We seek, among 10 crystals that contain antimony, one whose effective hole mass is 1.07 mₑ within 0.03 mₑ, calculating the effective hole mass of one candidate at a time with r2SCAN in GPAW 26.7.0.

Minimum direct gap of the candidates, from earlier calculations:

```
candidate              minimum direct gap (eV)
AlIn3Sb2P2 (Amm2)                        0.392
TiNbSbO6 (P-1)                           2.553
AlInSbP (P-4m2)                          0.571
AlB2SbP2 (P3m1)                          0.809
Al4Bi2SbAs (P-42m)                       0.798
LuNiSb (half-Heusler)                    1.317
Al6SbAs3P2 (Cm)                          1.930
Ga4SbAs3 (Pmm2)                          0.509
TaFeSb (half-Heusler)                    1.700
MgSiSbAs (I2_12_12_1)                    1.026
```

The choice is guided by earlier results for crystals that contain antimony, in which those with a larger minimum direct gap mostly also have a larger effective hole mass.

For AlIn3Sb2P2, the first candidate, the effective hole mass is 0.28 mₑ. Below the target, so the choice moves to a larger minimum direct gap. TaFeSb (1.700 eV) gives 0.92 mₑ. Estimate (straight line, last two results): minimum direct gap of 2.007 eV. Remaining candidate closest to it: Al6SbAs3P2, 1.930 eV. Result: 0.33 mₑ. Against the rule of thumb, Al6SbAs3P2 moved the result away from the target. Minimum direct gap alone does not decide, and the search goes on. Since the last result is too low, the next candidate has a larger minimum direct gap: TiNbSbO6, at 2.553 eV, giving 1.08 mₑ. The target is 1.07 mₑ, and this crystal meets it. Total: four runs.